The target here is an electron affinity of 2.45 eV for MgBeO2 (P3m1), accepted within 0.02 eV. Runs at different values of the thickness of a film with (11-20) faces are calculated with LDA in Quantum ESPRESSO 7.5 until one meets it. The calculations start from structures that were relaxed earlier with PBE. The set of settings for which runs can be carried out is fixed to 4.5, 6.1, 7.6 and 9.1 Å.

At 7.6 Å, the first calculation gives 2.25 eV. This is below the target, and a single run does not show which way to move, so a second run is made at 9.1 Å. It gives 2.19 eV. That step was in the wrong direction, so the next run is placed on the opposite side, at 6.1 Å. It gives 2.45 eV. That is close enough to the target of 2.45 eV, and the search stops after three runs.